The question is which biaxial strain in the (0001) plane brings the in-plane stress of SiGe3 (P3m1) to -3.3 GPa, within 0.3 GPa. It is answered with r2SCAN in VASP. Values are available at -1.5, -0.75, +0.75 and +1.5 %. Other settings have no entries.

The search begins at -0.75 %, with a result of -1.5 GPa.

So far the result is too high. We know that more stretching needs more tensile stress. This points to -1.5 %, which gives -3.1 GPa. This is within the tolerance. The search ends here.